The ionisation energy of 13 films with (11-20) faces that contain sulfur is calculated one by one with PBE in CP2K 2026.2 until one comes within 0.060 eV of 4.673 eV. Before these calculations, the structures were relaxed with PBEsol.

The following table lists the band gap of each candidate, taken from earlier calculations.

| candidate | crystal structure | film | band gap (eV) |
|---|---|---|---|
| Cd4HgSe4S(11-20) | R3m | 6.4 Å | 1.4 |
| ZnCdSeS(11-20) | P3m1 | 4.0 Å | 2.6 |
| GeSn2Te2S(11-20) | P3m1 | 6.3 Å | 0.3 |
| Cd5Te2SeS2(11-20) | R3m | 6.5 Å | 1.6 |
| Pb5TeSe2S2(11-20) | R-3m | 4.3 Å | 1.5 |
| Pb5SeS4(11-20) | R-3m | 8.4 Å | 1.2 |
| AgBiS2(11-20) | R-3m | 8.0 Å | 0.8 |
| MnHgSeS(11-20) | P3m1 | 8.3 Å | 0.4 |
| Zn5Se2S3(11-20) | R3m | 3.9 Å | 3.0 |
| Y4SeC2S(11-20) | – | 7 Å, S at the surface | 0.8 |
| CdPbSeS(11-20) | R3m | 6.3 Å | 1.6 |
| Pb4SeS3(11-20) | R-3m | 8.4 Å | 1.2 |
| Zn2SeS(11-20) | R3m | 7.8 Å | 2.2 |

For films with (11-20) faces that contain sulfur, earlier results indicate that the band gap and the ionisation energy tend to rise together: a larger band gap mostly means a higher ionisation energy. The choice of candidates follows this.

The first result is that of CdPbSeS(11-20): 5.381 eV. This is above the target, and AgBiS2(11-20) is chosen next for its smaller band gap of 0.8 eV. It yields 4.660 eV. This is the crystal sought, since its result meets the target of 4.673 eV.